### Finding a wanted transverse speed of sound within crystals of space group Pmmm

Among 12 crystals of space group Pmmm, one with a transverse speed of sound of 2.7 km/s, within 0.1 km/s, was sought. Candidates were calculated one after another with MACE-MPA-0 in MACE 0.3.16. The candidates and their known mean atomic masses are listed below.

```
candidate	mean atomic mass (u)
Co2PdPt	104.8
ZrTiSi2	48.8
Co3Cu2Ru	67.5
TiCoCuPt	91.4
BaSrHfNbO6	59.2
FeNiPt2	126.2
HfTiSiSnO8	41.8
MnFeNiPd	69.0
FeCoNiPd	70.0
ZrHf3C3O	84.8
GeSnO4	42.6
Ta2AuPd	166.3
```

For crystals of space group Pmmm, earlier results indicated that the transverse speed of sound was mostly lower when the mean atomic mass was higher. Candidates were picked on that basis. The search began with HfTiSiSnO8, which gave 4.0 km/s. Too high. A higher mean atomic mass was sought, and FeNiPt2, at 126.2 u, gave 2.4 km/s. A straight line through the last two results put the target at a mean atomic mass of about 110.4 u. Of the remaining candidates, Co2PdPt came nearest (104.8 u) and gave 2.8 km/s. This crystal met the target, so the search stopped here.